We look for the pressure that gives WSe2 (P6_3/mmc) a maximum zone-centre phonon frequency without LO shift of 314.86 cm⁻¹, within 0.80 cm⁻¹, using GFN1-xTB calculations in tblite. Keep in mind that calculations are possible at 0, 1.5, 3 and 6 GPa only.

A first calculation at 6 GPa yields 326.24 cm⁻¹. Since the starting setting was an extreme one and its result came out too high, the search can only move in one direction. Trying 3 GPa gives 318.22 cm⁻¹. From a linear estimate based on the last two runs, the target lies near 1.7 GPa. The closest setting we can use is 1.5 GPa, giving 314.46 cm⁻¹. The target of 314.86 cm⁻¹ is now met within the tolerance, and the search is complete.

For reference, here are the runs just described, listed in the order in which they were done.

```
pressure (GPa)  max. phonon at Γ, no LO shift (cm⁻¹)
6                                             326.24
3                                             318.22
1.5                                           314.46
```